## A target elastic constant C11 among crystals that contain gallium

Calculations with SevenNet-l3i5 in SevenNet 0.13.0 are used to find which of 14 crystals that contain gallium has an elastic constant C11 of 203.8 GPa. Candidates are taken one by one, and a deviation of up to 10.0 GPa is accepted.

For each candidate, the formation energy is already known from previous calculations. The table lists these values.

| candidate | structure | formation energy (eV/atom) |
|---|---|---|
| ScGa2InO6 | P-3m1 | -2.2029 |
| ZnGaInTe4 | I-4 | -0.3955 |
| Ga2FeAu | P4/mmm | -0.0808 |
| Ga7As5N2 | R3m | -0.1443 |
| GaAs | zinc blende | -0.3493 |
| GaIn3O6 | R-3 | -1.6012 |
| AlGaCu | half-Heusler | -0.1676 |
| Sc2GaInS6 | P-3m1 | -1.0182 |
| MgGaHC | P4/mmm | 0.4062 |
| GaAgO2 | R-3m | -1.2360 |
| LuAlGa2O6 | R3 | -2.5298 |
| GaCuS2 | P6_3/mmc | -0.3698 |
| Ti3GaN2 | P6_3/mmc | -1.4508 |
| LuGa2InO6 | P-3m1 | -2.2471 |

For crystals that contain gallium, earlier results show that the elastic constant C11 is mostly lower where the formation energy is higher. This helps in choosing which candidate to try.

The first calculation, for ScGa2InO6, gives 259.8 GPa. The value lies above the target, so the next candidate needs a higher formation energy. Ti3GaN2, with -1.4508 eV/atom, gives 342.1 GPa. The rule of thumb fails for Ti3GaN2, whose result moved away from the target. The formation energy is only part of the picture. The search goes on. Since the value is too high, Ga7As5N2 is chosen next for its higher formation energy, -0.1443 eV/atom. It gives 95.2 GPa. A linear estimate through the last two points gives a formation energy of about -0.7190 eV/atom. The nearest candidate still untried is Sc2GaInS6, at -1.0182 eV/atom, and it gives 85.9 GPa. Contrary to the rule of thumb, Sc2GaInS6 takes the value away from the target. So the formation energy does not settle everything. The search proceeds. Since the value is too low, GaAgO2 is chosen next for its lower formation energy, -1.2360 eV/atom. It gives 205.5 GPa. That settles it: this is the crystal that was looked for.